Finding a target maximum atomic spin moment for Sr2MnCoO6 (P4/mmm) by varying the biaxial strain in the (100) plane

Our question is simple to state: what biaxial strain in the (100) plane brings the maximum atomic spin moment of Sr2MnCoO6 (P4/mmm) to 2.15 μB, to within 0.01 μB? Calculations with LDA in VASP will tell us. Runs are available at -2.4, -1.6, -0.8 and 0 % and at no other settings.

Starting at -0.8 %, the calculation returns 2.18 μB. Since the value is too high and one run gives no direction, we probe at -2.4 %. This gives 2.10 μB. A straight line through the last two runs reaches the target at about -1.40 %. The nearest available setting is -1.6 %, which gives 2.15 μB. That is within the tolerance, and no further runs are needed.